We look among 12 crystals that contain tellurium for one whose density is 7.3 g/cm³, to within 0.1 g/cm³. Each candidate is calculated separately with PBEsol in VASP 6.6.1. The table lists the known mean atomic mass of each candidate.

| candidate | structure | mean atomic mass (u) |
|---|---|---|
| CdPb3Te3Se | Amm2 | 149 |
| Mg2Zn2Te3S | Pmm2 | 74 |
| Cd2TeSe | F-43m | 108 |
| GeBiSbTe4 | C2/m | 131 |
| Mn2TeSe | P-6m2 | 79 |
| Ge4SnTe2Se3 | R3m | 90 |
| SnPb4Te5 | I4/mmm | 159 |
| Cd3Ni3Te4 | Pm | 102 |
| SnPb2TeS2 | Imm2 | 121 |
| Sn5Te2S3 | R-3m | 94 |
| In2GeTe2S2 | Imm2 | 89 |
| CrPbTeS | R3m | 105 |

Among crystals that contain tellurium, a higher mean atomic mass has mostly gone with a higher density in earlier results, so the search uses that.

The first crystal calculated is Mg2Zn2Te3S. Result: 4.4 g/cm³.

Below target. Next is CdPb3Te3Se, with a higher mean atomic mass of 149 u. Result: 7.9 g/cm³.

A straight line through the last two results puts the target at a mean atomic mass of about 136 u. Of the candidates left, GeBiSbTe4 comes nearest, at 131 u, and gives 7.3 g/cm³.

This is the crystal that was sought, with a value matching 7.3 g/cm³.